Which of 10 crystals that contain indium has a quasiparticle mass enhancement of 0.998, within 0.030? Calculations with PBEsol+DMFT in w2dynamics, one candidate at a time, can find out. The structures themselves come from an earlier relaxation with r2SCAN. The DMFT results are for the paramagnetic state at 600 K.

Previous calculations supply the maximum instantaneous d-shell moment for all of the candidates, collected here.

| candidate | structure | max. instantaneous moment of a d shell (μB) |
|---|---|---|
| In2NiAgAu | P3m1 | 0.98 |
| InNi3 | P6_3/mmc | 1.00 |
| ScInPdPt | F-43m | 0.70 |
| Nb6InSn | Pm-3 | 1.75 |
| In3NiCu | P3m1 | 0.93 |
| In2Ni6C | Fm-3m | 1.01 |
| InNiSn | half-Heusler | 0.94 |
| In2Co6CN | Fm-3m | 1.49 |
| In3Ni2Ag | Cmmm | 0.96 |
| InCuPd2 | Heusler | 0.65 |

Among crystals that contain indium, a larger maximum instantaneous d-shell moment has mostly gone together with a larger quasiparticle mass enhancement in earlier results, and that pattern guides the search.

The search starts with In3NiCu, which gives 1.081.

Since the value is above the target, ScInPdPt follows, its maximum instantaneous d-shell moment of 0.70 μB being smaller. It returns 1.006.

This crystal fits, and the search ends here.